# Screening crystals of space group P-3m1 for a wanted maximum zone-centre phonon frequency without LO shift

We are looking among 9 crystals of space group P-3m1 for one with a maximum zone-centre phonon frequency without LO shift of 470 cm⁻¹, to within 10 cm⁻¹. Each candidate is calculated separately with rVV10 in the unnamed code. For each candidate, the mean nearest-neighbour distance is known from earlier calculations and is given in the following table.

```json
[
  {"candidate": "Ga2GeBi2Te7", "mean nearest-neighbour distance (Å)": 2.995},
  {"candidate": "Al2Ge2O5", "mean nearest-neighbour distance (Å)": 2.087},
  {"candidate": "Mo3Se2S4", "mean nearest-neighbour distance (Å)": 2.480},
  {"candidate": "Zr3Se2S4", "mean nearest-neighbour distance (Å)": 2.618},
  {"candidate": "Lu2Ge2O5", "mean nearest-neighbour distance (Å)": 2.292},
  {"candidate": "CdSb4Te7", "mean nearest-neighbour distance (Å)": 3.078},
  {"candidate": "Ca2Bi2Te5", "mean nearest-neighbour distance (Å)": 3.130},
  {"candidate": "V2Ge2Te5", "mean nearest-neighbour distance (Å)": 2.867},
  {"candidate": "Sr2Bi2Te5", "mean nearest-neighbour distance (Å)": 3.216}
]
```

Earlier results tell us that for crystals of space group P-3m1, the maximum zone-centre phonon frequency without LO shift is mostly lower when the mean nearest-neighbour distance is larger. That guides the choice here.

For Mo3Se2S4, the first candidate, the maximum zone-centre phonon frequency without LO shift is 378 cm⁻¹. That is too low, so next we take a crystal with a smaller mean nearest-neighbour distance: Lu2Ge2O5, whose mean nearest-neighbour distance is 2.292 Å. It gives 473 cm⁻¹. That is close enough to 470 cm⁻¹, and this crystal is the one we were after.